This entry seeks a crystal with a density of states near the Fermi level of 0.713 states/eV per atom, within 0.020 states/eV per atom, among 10 crystals with the fluorite structure that contain silicon. Each candidate is calculated in turn with r2SCAN, using the unnamed plane-wave code.

Values of the volume per atom from earlier calculations are given for each candidate in the table below.

| candidate | volume per atom (Å³) |
|---|---|
| ZrSi2 | 20.7 |
| SiGe2 | 19.3 |
| RuSi2 | 14.9 |
| CaSi2 | 24.1 |
| CoSi2 | 12.5 |
| ThSi2 | 26.4 |
| PdSi2 | 16.0 |
| PtSi2 | 16.0 |
| TiSi2 | 17.3 |
| NiSi2 | 13.0 |

Within crystals with the fluorite structure that contain silicon, earlier work shows that a higher density of states near the Fermi level is mostly found together with a larger volume per atom, and candidates are chosen accordingly.

The search begins with PdSi2, which gives 0.276 states/eV per atom. With the result below the target, CaSi2 follows, having a volume per atom of 24.1 Å³, which is larger. Its result is 0.415 states/eV per atom. The value lies below the target, so ThSi2, whose volume per atom of 26.4 Å³ is larger, is calculated next, giving 0.704 states/eV per atom. With the target of 0.713 states/eV per atom met within the tolerance, the search ends here, after three runs, with this crystal.